# Finding the biaxial strain in the (001) plane that gives Al2Ga4SbAs4P (C2) the wanted density

The goal is a density of 4.63 g/cm³ for Al2Ga4SbAs4P (C2), within 0.01 g/cm³. We change the biaxial strain in the (001) plane and calculate the density with PBEsol, using VASP. You can run the calculation at -2, -1, 0, +1 and +2 %, but at no other setting.

The search starts at +2 %, with a result of 4.58 g/cm³. The current value is too low. Because stretching a crystal usually lowers its density, the next setting is +1 %. This run gives 4.63 g/cm³. We are close enough to 4.63 g/cm³ now, so we stop. In total we made two runs.